The task is to find the pressure at which the lattice parameter b of In3Cu2Ag5 (Pm) reaches 3.054 Å, within 0.006 Å. We answer this with PET-MAD-S 1.6 calculations in UPET 0.3.1. You can pick from 0, 1.5, 3 and 6 GPa, and no other settings are possible for the runs.

We start at 0 GPa and get 3.087 Å. It helps to remember that pressure usually shortens the lattice parameters. Our value is too high, so 1.5 GPa is the next setting on the right side, and it gives 3.054 Å. That is close enough to 3.054 Å, and the search ends after two runs.